This experiment searches 9 crystals of space group Im-3 for a maximum atomic spin moment of 6.7 μB, with a tolerance of 0.1 μB. The maximum atomic spin moment of each candidate is obtained separately with PBE+U in VASP. The table below lists the volume per atom of each candidate, taken from earlier calculations.

```
candidate    volume per atom (Å³)
InCo7O12                      9.2
NaMn4Co3O12                  10.0
EuPt4Ge12                    19.7
SrCo3Ir4O12                  11.0
KMn4Cr3O12                   10.4
BaMn3Sn4O12                  12.7
CaMn4Cr3O12                  10.5
CaCo3Ir4O12                  10.9
BaCo3Ir4O12                  11.2
```

For crystals of space group Im-3, previous results show that the maximum atomic spin moment is mostly larger where the volume per atom is larger. The next candidate is chosen with this in mind.

The calculation of KMn4Cr3O12, as first candidate, yields 3.7 μB.

Below target. Next: EuPt4Ge12, larger volume per atom (19.7 Å³). Result: 6.7 μB.

This crystal is therefore the one sought, and no further candidates are examined.